# Tuning the band gap of Hf5GeN8 (I-4) by biaxial strain in the (001) plane

Objective: find the biaxial strain in the (001) plane at which the band gap of Hf5GeN8 (I-4) reaches 1.709 eV within 0.005 eV. Each run is a PBE calculation in VASP. Runs are available only at the following settings: -2.25, -1.5, -0.75 and 0 %.

At 0 %, the calculated value is 1.797 eV. Run 1 was made at an extreme setting, and its result was too high. The search therefore continues on one side only, with -1.5 %. Result: 1.723 eV. The target has not yet been reached in the direction of the last step, so the setting is moved further, to -2.25 %. Result: 1.700 eV. No available setting meets the tolerance. The target of 1.709 eV falls between the results for -2.25 % and -1.5 %, which are adjacent settings. Closest result: 1.700 eV, with -2.25 %. A straight line between the two results gives the target at approximately -1.96 %.